**Density across crystals of space group P2_13 and the search for a target value**

Using MACE-MPA-0 in MACE, the density of 10 crystals of space group P2_13 is calculated one at a time until one comes to 13.412 g/cm³, within 0.300 g/cm³.

Here are the candidates with their mean atomic masses, which are known in advance:

| candidate | mean atomic mass (u) |
|---|---|
| PdGe | 89.5 |
| PdSi | 67.3 |
| NiSi | 43.4 |
| PtSi | 111.6 |
| RhGe | 87.8 |
| NiSnSe | 85.5 |
| WGe | 128.2 |
| AlPd | 66.7 |
| MnSi | 41.5 |
| OsSi | 109.2 |

For crystals of space group P2_13, earlier results suggest that the mean atomic mass and the density mostly rise together: a higher mean atomic mass tends to mean a higher density. I chose the candidates with this in mind.

Starting with PdSi, the result was 7.890 g/cm³.

Since the result is below the target, I moved to a higher mean atomic mass and took WGe (128.2 u), which gave 13.672 g/cm³.

Since that is close enough to 13.412 g/cm³, this crystal is the one the search was meant to find, and the search ends after two runs.